Screening crystals of space group R3c for a target shear modulus

Here is how I searched 10 crystals of space group R3c for a shear modulus of 107.8 GPa, within 1.0 GPa. The runs used r2SCAN in the unnamed plane-wave code, one candidate at a time.

Here is the mean nearest-neighbour distance of each candidate from earlier calculations.

\begin{tabular}{lr}
\hline
candidate & mean nearest-neighbour distance (Å) \\
\hline
AlInO3 & 1.9292 \\
LuGaO3 & 1.9875 \\
ScInO3 & 2.0770 \\
NaBiO3 & 2.1288 \\
ScGaO3 & 1.9568 \\
CdSnO3 & 2.0814 \\
ScAlO3 & 1.9102 \\
LiTaO3 & 1.9358 \\
AlGaO3 & 1.8787 \\
HfCdO3 & 2.0869 \\
\hline
\end{tabular}

For crystals of space group R3c, earlier results show a clear trend. A larger mean nearest-neighbour distance usually means a lower shear modulus. So I picked candidates with that in mind.

The first run was for AlGaO3. It gave a shear modulus of 132.5 GPa. Too high. Next was LuGaO3, with a larger mean nearest-neighbour distance of 1.9875 Å. The result was 75.4 GPa. The last two results, on a straight line, call for a mean nearest-neighbour distance near 1.9258 Å. Among the remaining crystals, AlInO3 is closest with 1.9292 Å. Its result was 108.3 GPa. That matches 107.8 GPa within the tolerance. This is the one. It took three runs.